Among 9 crystals of space group Ama2, we seek one whose density equals 12.0 g/cm³ within 0.3 g/cm³. The density is computed with PBEsol in VASP, for a single candidate per run.

For every candidate, the mean atomic mass is known beforehand. It is given in the following table.

```
candidate,mean atomic mass (u)
Sn2PClO4,45.98
Ni2AuSn,108.27
Zr2TaAu,140.09
CdAg2SnTe2Se2,107.50
Al2PbO4,46.45
MgAg2SiTe4,97.32
Ga2PbO4,58.66
CuAg2AsSe4,83.76
In2PbO4,71.55
```

Among crystals of space group Ama2, a higher mean atomic mass mostly goes with a higher density, as earlier results show. We use this to choose which candidate to calculate.

The first calculation, for Sn2PClO4, gives 4.4 g/cm³. The result is below the target. We therefore choose a candidate with a higher mean atomic mass, namely Zr2TaAu (140.09 u), and obtain 12.2 g/cm³. This value matches the target of 12.0 g/cm³, so the crystal is the one sought, and we stop here.